The 15 crystals that contain aluminium considered here are calculated one at a time with HSE06 in VASP 6.6.1, until one gives a band gap of 4.7 eV within 0.2 eV. Structural relaxation had been carried out earlier with PBEsol. The mean atomic mass of each candidate is already known and is listed below.

| candidate | structure | mean atomic mass (u) |
|---|---|---|
| AlInO2 | P6_3/mmc | 43 |
| AlGa5N6 | Cm | 38 |
| Al6Sb3As2P | Cm | 59 |
| Al4PN3 | P-43m | 23 |
| YScAl2O6 | R3 | 28 |
| Al2CdS4 | spinel | 42 |
| Al2GaInO6 | Cm | 33 |
| Al3InS4 | Pm | 41 |
| Al2O3 | R3m | 20 |
| ScAl2BiO6 | I-42m | 40 |
| AlBBiAs | P3m1 | 80 |
| Al5InN6 | R3 | 28 |
| Cs2Al2Sb2O7 | P-3m1 | 52 |
| Al2AsP | F-43m | 40 |
| Al3In2P5 | R3m | 47 |

The choice is guided by earlier results for crystals that contain aluminium, in which a higher mean atomic mass is mostly accompanied by a smaller band gap. YScAl2O6 is taken first. Its band gap is 6.7 eV. With the result above the target, Al2CdS4 follows, having a mean atomic mass of 42 u, which is higher. Its result is 3.5 eV. The straight line through the two most recent results meets the target at a mean atomic mass of about 37 u. Nearest of the rest is AlGa5N6, at 38 u, with a result of 3.6 eV. The value lies below the target, so Al2GaInO6, whose mean atomic mass of 33 u is lower, is calculated next, giving 4.7 eV. This crystal meets the target within the tolerance and is the one sought, found after four runs.